To identify a crystal with a maximum zone-centre phonon frequency without LO shift of 351.39 cm⁻¹ (tolerance 5.00 cm⁻¹) among 8 crystals of space group Fm-3m, PW91 calculations were run in VASP 6.6.1 for one candidate at a time. Values of the volume per atom from earlier calculations are given for all candidates in the table that follows.

```
candidate  volume per atom (Å³)
Li3Cd                      18.4
YAl3                       20.3
Li3Au                      15.7
AlFe3                      11.8
Li3Zn                      16.5
Hf3Sn                      21.7
Li3Ag                      16.9
SrSn2PbO6                  13.9
```

Earlier results for crystals of space group Fm-3m showed that those with a larger volume per atom mostly had a lower maximum zone-centre phonon frequency without LO shift. This guided the choice of candidates.

The search began with Li3Au, which gave 361.79 cm⁻¹. The result was too high, so a crystal with a larger volume per atom was chosen next: Li3Zn, with a volume per atom of 16.5 Å³. It gave 364.33 cm⁻¹. For Li3Zn, the value moved away from the target in spite of the rule of thumb. Other factors besides the volume per atom evidently played a role, and further candidates were calculated. Since the value exceeded the target, the next candidate had a larger volume per atom. This was Li3Ag (16.9 Å³), which gave 349.23 cm⁻¹. This value agreed with the target of 351.39 cm⁻¹ within the tolerance, and the crystal was taken as the one sought.